We searched 10 crystals of space group P3m1 for a crystal whose volume per atom equals 14.1 Å³ to within 0.6 Å³, calculating one candidate at a time with LDA in CP2K. The table below lists the mean atomic mass, known in advance for each candidate.

```
candidate   mean atomic mass (u)
ZnHgSeS                       94
Si4Ge7Sn5                     76
Cd4TeSeS2                     90
CaZn2CdO4                     43
Al2Ga3InP6                    47
MgCdHgTe3                    120
Ga3P2N                        48
Al2GaAsP2                     43
ZnCdTeSe                      96
Ca2SbCl                       59
```

Among crystals of space group P3m1, earlier results showed that the volume per atom was mostly larger where the mean atomic mass was higher, and candidates were chosen accordingly.

1. Starting with MgCdHgTe3, we obtained 33.5 Å³.
2. As the last result was too high, the search moved to a lower mean atomic mass and took CaZn2CdO4 (43 u), giving 13.8 Å³.

This crystal met the requirement, and the search ended after two runs.